Problem: at which share of Ni replaced by Pt does the lattice parameter a of YNiSb (half-Heusler) reach 6.441 Å, within 0.010 Å? Calculations with PBE in the unnamed code answer this. Runs can be done only at 0, 25, 50, 75 and 100 %.

A first calculation at 75 % yields 6.561 Å. Too high so far. A second run at 100 %, needed to see the direction, gives 6.619 Å.

The straight line through the last two points meets the target near 23 %. Next, then, is 25 %, with 6.435 Å. This is within the tolerance, so the search ends here.